The target is a lattice parameter c of 4.521 Å ± 0.002 Å for ZrHfN2 (P4/mmm). The pressure is varied, and each setting is evaluated with PBE in CP2K. The runs are restricted to the settings 0, 3, 6 and 9 GPa.

An initial calculation at 0 GPa resulted in 4.553 Å.

As the result is too high and pressure usually shortens the lattice parameters, the search was moved accordingly. With 6 GPa, 4.520 Å was obtained. This is within the tolerance of the target, and the search was ended after two runs.